Selection from crystals of the Cu3Au type by Debye temperature

Which of 14 crystals of the Cu3Au type has a Debye temperature of 268.9 K, within 10.0 K? The Debye temperature is calculated for one candidate at a time with PBEsol in VASP.

Candidates and their volume per atom, from prior calculations:

```
candidate	volume per atom (Å³)
LiAg3	15.9
Ag3Pd	16.0
Ru3W	13.9
PdPt3	14.9
Fe3Ge	11.5
CaPb3	28.8
Ru3Sb	14.9
Ni3Au	12.0
ZrAl3	16.9
YPb3	27.8
PdIr3	14.2
InAu3	17.9
CuPt3	14.2
Cd3Pb	23.7
```

Among crystals of the Cu3Au type, a larger volume per atom mostly goes with a lower Debye temperature, according to earlier results. The search uses this. Run 1 is Ni3Au. Its Debye temperature is 362.8 K. The result exceeds the target. Next is a crystal with a larger volume per atom, LiAg3 (15.9 Å³), which gives 248.8 K. Too low. The next choice is PdPt3, whose volume per atom is smaller at 14.9 Å³. It yields 263.7 K. This is the crystal that was looked for, after three runs.